The strain along [010] under uniaxial stress at which the uniaxial stress of YSc2Al2InN6 (C2) reaches -2.50 GPa, within 0.50 GPa, was determined by calculations with PBE in VASP. The answer has to be looked for among -1.6, -0.8, +0.8 and +1.6 %, since runs are possible at these settings only.

The first run, at +1.6 %, gave 4.54 GPa. So far the value is too high. The next setting, +0.8 %, was picked on the side indicated by the fact that more stretching needs more tensile stress, and it gave 2.36 GPa. A straight line through the last two runs reaches the target at about -0.98 %. The nearest available setting, -0.8 %, was run next and gave -2.54 GPa. The target of -2.50 GPa is met within the tolerance, so no further runs were needed.